For Co6WMo (P-6m2), the strain along [11-20] under uniaxial stress required for a transverse strain of -0.52 % within 0.05 % is located by successive MACE-MPA-0 runs in MACE. Calculations are available only at the following settings: -2, -1, +1 and +2 %.

The first run, at -1 %, gives 0.24 %. The result so far is too high. Given that a crystal that is stretched in one direction usually shrinks across it, +1 % is chosen next and yields -0.24 %. A straight line through the last two runs reaches the target at about +2.2 %. The nearest available setting, +2 %, gives -0.49 %. As this is within tolerance of the target value, no further runs are needed.